At which biaxial strain in the (0001) plane does GaBAsN (P-6m2) have an elastic constant C11 of 373 GPa, within 3 GPa? We answer this question with PBE+D3(BJ) calculations in Quantum ESPRESSO. We can only run the calculations at -1, -0.5, 0, +0.5 and +1 %.

We start at 0 % and obtain 387 GPa. The value lies above the target. Since a single run does not tell us the direction, we try +1 % next and obtain 359 GPa. From a linear estimate based on the last two runs, we expect the target near +0.50 %. We run at +0.5 %, the closest available setting, and obtain 373 GPa. This lies within the tolerance of the target, so the search ends after three runs.